## Finding the share of Li replaced by Na at which Li3Sb (Fm-3m) has the required volume per atom

The aim is to find the share of Li replaced by Na at which the volume per atom of Li3Sb (Fm-3m) comes to 19.351 Å³, within 0.400 Å³, using PBEsol calculations in VASP. Calculations can be carried out only at the following settings: 0, 33.3, 66.7, 83.3 and 100 %.

The search starts at 0 %, which gives 17.093 Å³. Because the opening run used the extreme setting and fell short of the target, the remaining options all lie on one side of it. Next in line is 33.3 %, with a result of 19.429 Å³.

That result lies within the tolerance, so the search stops here after two runs. For exactly 19.351 Å³, interpolation between runs gives about 32.2 %.